Target: ionisation energy equal to 5.32 eV within 0.07 eV, among 10 films with (11-20) faces. Method PBEsol+D3(BJ), code SIESTA 5.4.2, one candidate per run. Geometries come from an earlier relaxation with r2SCAN. Known band gaps from earlier calculations, per candidate:

| candidate | crystal structure | film | band gap (eV) |
|---|---|---|---|
| Ge(11-20) | P6_3/mmc | 8.0 Å, H-capped | 1.58 |
| MgSiO3(11-20) | R3c | 7.3 Å | 3.53 |
| InCdSbS(11-20) | R3m | 4.4 Å | 2.13 |
| AlIn2P2N(11-20) | P3m1 | 7.7 Å | 0.97 |
| GaInS3(11-20) | R3c | 12.7 Å | 1.42 |
| KIO3(11-20) | R3m | 12.3 Å | 2.93 |
| ZnSiO3(11-20) | R3m | 11.0 Å | 2.85 |
| In5Sb2AsP2(11-20) | R3m | 8.7 Å | 0.97 |
| Cd4HgS5(11-20) | R3m | 6.2 Å | 1.75 |
| Al3GaP2N2(11-20) | P3m1 | 8.7 Å | 1.00 |

Previous results for films with (11-20) faces say that a larger band gap mostly means a higher ionisation energy, at least within this group. The search relies on that.

I started with KIO3(11-20). Result: 5.97 eV. The result is too high. Cd4HgS5(11-20), whose band gap is 1.75 eV and so smaller, gives 5.67 eV. Too high. Moving to a smaller band gap, I ran GaInS3(11-20) (band gap 1.42 eV) and got 6.42 eV. The rule of thumb fails for GaInS3(11-20): its result is further from the target, so band gap is not all that counts. Since the value is too high, a smaller band gap is needed. AlIn2P2N(11-20), with 0.97 eV, gives 5.25 eV. This crystal meets the target within the tolerance. Total: four runs.